Which of the crystals of space group C2/m has the wanted band gap

Calculations with r2SCAN+rVV10 in the unnamed plane-wave code are used to find which of 12 crystals of space group C2/m reaches a band gap of 1.435 eV, within 0.100 eV. We go through the candidates one by one. Before we begin, it helps to see what is known. Earlier calculations give the following formation energies for the candidates.

| candidate | formation energy (eV/atom) |
|---|---|
| Zn2SeS | -0.64 |
| Al5Ag | 0.04 |
| Ga4Ni3 | -0.26 |
| Al2O3 | -3.35 |
| In4Te3S3 | -0.52 |
| WMoTe4 | -0.20 |
| Sb2As4Te8S | -0.03 |
| V2Cd2O7 | -2.19 |
| TaCo5 | 0.00 |
| In2Ag3BiO6 | -1.12 |
| Y2ScAl3N6 | -1.60 |
| Sr2Sb2S3O2 | -1.78 |

For crystals of space group C2/m, earlier results suggest a pattern. Where the formation energy is higher, the band gap is mostly smaller. We let this guide the search.

We start the search with Ga4Ni3 and obtain 0.000 eV. That is too low, so next we pick a crystal with a lower formation energy: In2Ag3BiO6, at -1.12 eV/atom. It gives 2.143 eV. Following the straight line through the last two results leads to a formation energy near -0.84 eV/atom. The best match left is Zn2SeS, at -0.64 eV/atom. Its value is 0.000 eV. The search ends here without a match. Judging by the results so far and the rule that guided the search, the wanted crystal should have a formation energy between -1.12 eV/atom and -0.64 eV/atom. None of the untried candidates falls in that range. The closest result came from In2Ag3BiO6, at 2.143 eV.